### Solution: choosing the pressure that gives ZnSnO2 (P4mm) its wanted lattice parameter c

Question: which pressure gives ZnSnO2 (P4mm) a lattice parameter c of 4.18 Å, within 0.03 Å? It is answered by runs with PBE+D3(BJ) in Quantum ESPRESSO 7.5. At settings other than 0, 2, 4 and 6 GPa, no runs are possible.

Starting at 6 GPa, the result is 3.89 Å. Known from physics: pressure usually shortens the lattice parameters. With the current value too low, the search moves to 4 GPa and obtains 4.01 Å. Next comes 2 GPa, the available setting nearest to 1.2 GPa, where a straight line through the last two runs reaches the target. It gives 4.18 Å. Since this lies within the tolerance of the target value, no further runs are needed.